## SiSn (P-6m2): adjusting biaxial strain in the (0001) plane to reach a wanted density

To see at which biaxial strain in the (0001) plane SiSn (P-6m2) attains a density of 4.44 g/cm³, within 0.01 g/cm³, we run a sequence of calculations with r2SCAN in GPAW 26.7.0. It is worth stating the constraint explicitly: the only settings available for runs are 0, +0.75, +1.5 and +2.25 %.

At 0 %, the starting point, the result is 4.50 g/cm³.

The value so far is too high. Since stretching a crystal usually lowers its density, the next setting should lie on the side this indicates, and so we take +1.5 %, which gives 4.39 g/cm³.

A straight line through the last two runs reaches the target at about +0.82 %. The nearest available setting is +0.75 %, and it gives 4.44 g/cm³.

This result is within the tolerance, so the search is finished.